At which biaxial strain in the (0001) plane does the mean nearest-neighbour distance of CoNiSi4 (R-3m) reach 2.3241 Å? We allow a tolerance of 0.0010 Å and find the answer with PET-OMat-S calculations in UPET. Before we look for an answer, keep in mind that calculations can only be run at a fixed set of settings, namely -2, -1, 0, +1 and +2 %.

Our first calculation is at 0 %, and the result is 2.3128 Å. The value so far is too low. We know that stretching a crystal usually moves its atoms apart, so the next setting should lie on the side this points to. We try +1 %, which gives 2.3181 Å. The last two runs define a straight line, and that line reaches the target near +2.1 %. The closest setting on offer is +2 %. It gives 2.3239 Å. This is within the tolerance, so we stop. In total the search needed three runs.

The table below lists every run described above, in the order in which it was made.

| strain (%) | mean nearest-neighbour distance (Å) |
|---|---|
| 0 | 2.3128 |
| 1 | 2.3181 |
| 2 | 2.3239 |